We searched 12 crystals of space group Cmcm for one with a volume per atom of 35.0 Å³, to within 1.0 Å³. Candidates were calculated one after the other with PBE in VASP.

For all candidates, the mean atomic mass is already known. The values are given in the following table.

| candidate | mean atomic mass (u) |
|---|---|
| Co3AsC | 52.7 |
| RbNaSe | 62.5 |
| NiMo3C3 | 54.7 |
| Er2Al5Ga4Co3 | 66.1 |
| K2AuP | 76.5 |
| Ba4Ni5P5 | 71.3 |
| RbSmNiTe3 | 112.9 |
| BaCaZr2O6 | 45.6 |
| NaCrF3 | 26.4 |
| SrHgTeO | 108.0 |
| Zr3BiN | 99.3 |
| Tb3VB5C2 | 55.1 |

The choice is guided by earlier results for crystals of space group Cmcm: those with a higher mean atomic mass mostly also have a larger volume per atom. We started with SrHgTeO, which gives 29.4 Å³. The result falls short of the target, which points to a crystal with a higher mean atomic mass. For RbSmNiTe3, with 112.9 u, the value is 34.7 Å³. This crystal is the one we were looking for, and the search ends here.